At which share of Si replaced by Ge does the band gap of SiO2 (Fd-3m) reach 4.759 eV, within 0.100 eV? We answer this with calculations using PBEsol in VASP 6.6.1. The calculations can be done only at 0, 25, 50, 75 and 100 %.

The first run is at 75 %. It gives 3.469 eV. The result is below the target. We do not yet know the direction. A second run at 50 % gives 4.272 eV. A linear estimate from the last two runs points to about 35 %. We take the nearest setting, 25 %. The result is 4.796 eV. This result matches 4.759 eV within the tolerance. So the search is complete.